Adjusting the density of ZrHf3O8 (Amm2) by strain along [001] under uniaxial stress

We want to find the strain along [001] under uniaxial stress at which the density of ZrHf3O8 (Amm2) comes to 9.262 g/cm³, to within 0.007 g/cm³, and use PBE calculations in VASP for this purpose. The calculations can only be run at the following settings: -1, -0.5, 0, +0.5 and +1 %.

We start at 0 % and obtain 9.239 g/cm³. As stretching a crystal usually lowers its density, and the present value is too low, the search moves towards -0.5 %. With this setting we obtain 9.276 g/cm³. Since -0.5 % and 0 % are adjacent settings and the target of 9.262 g/cm³ lies between their results, the search cannot be refined any further. Neither result is within the tolerance. We report -0.5 % as the closer one, with 9.276 g/cm³. Drawing a straight line between the two results, the target would be reached at about -0.31 %.